This search varies the biaxial strain in the (001) plane for SiSn3C4 (P-43m). The target static permittivity is 14.1, within 0.1. Each run is a calculation with PBE in the unnamed plane-wave code. Only the settings -2.4, -1.2, 0, +1.2 and +2.4 % can be computed.

The search starts at 0 %. The result is 13.6.

The value is too low. One run does not show the direction. A second run at -2.4 % gives 13.2.

The last two runs define a straight line. It meets the target near +3.0 %. The closest setting is +2.4 %, which gives 14.1.

The target 14.1 is met within the tolerance. The search ends here.